## Which of the crystals that contain yttrium has the band gap we are after?

Which of 10 crystals that contain yttrium has a band gap of 2.628 eV, within 0.100 eV? We calculate the band gap with PBEsol in SIESTA 5.4.2, one candidate at a time.

Earlier calculations give the formation energy of each candidate, listed in the table below.

```
candidate,structure,formation energy (eV/atom)
Y2InN3,Immm,-1.39
Y2TaNbO8,P1,-3.31
YNb6Sn6,P6/mmm,-0.35
YScTi2O6,P-3m1,-3.37
LuYCu6,R-3m,-0.13
YBi2,Cmce,-0.62
Y2MgGeO6,P4/mmm,-2.69
LuYAl2O6,I-42m,-3.52
NaYSO,P3m1,-2.09
YInPt2As,P4/nmm,-0.64
```

Earlier results tell us something useful here: among crystals that contain yttrium, the band gap is mostly smaller when the formation energy is higher. The choice of candidates follows this trend.

1. For Y2InN3, our first candidate, the calculation gives 1.153 eV.
2. Since we are below the target, we move to a lower formation energy and try Y2MgGeO6, with a formation energy of -2.69 eV/atom. This gives 2.656 eV.

Y2MgGeO6 meets the target with 2.656 eV, after two runs.